The biaxial strain in the (0001) plane is varied until the maximum zone-centre phonon frequency without LO shift of GaAlN2 (P3m1), calculated with PBEsol in Quantum ESPRESSO 7.5, lies within 2.00 cm⁻¹ of 695.49 cm⁻¹. Calculations are available only at -2, -1, 0, +1 and +2 %.

Starting at 0 %, the value is 700.18 cm⁻¹.

This is too high, and one run does not show which way to go, so a second run follows at +1 %. It gives 692.12 cm⁻¹.

No setting meets the target of 695.49 cm⁻¹. It lies between the results for 0 % and +1 %, and the closer of these is +1 % with 692.12 cm⁻¹. Linear interpolation places the target near +0.6 %.